WMoSi4 (C2/m): solving for the strain along [100] under uniaxial stress at a wanted volume per atom

Calculations with PBEsol in GPAW 26.7.0 were used to find the strain along [100] under uniaxial stress at which the volume per atom of WMoSi4 (C2/m) is 13.528 Å³, within 0.020 Å³. There are no runs outside -2, -1, 0, +1 and +2 %, so intermediate settings cannot be checked.

The initial calculation at 0 % gives 13.364 Å³.

The last value is too low, and stretching a crystal usually gives it more volume. The next setting is therefore +1 %, with a result of 13.452 Å³.

A straight-line estimate through the last two runs gives about +1.9 %. Running the nearest setting, +2 %, yields 13.542 Å³.

The target was 13.528 Å³, and this result is within the tolerance, which ends the search.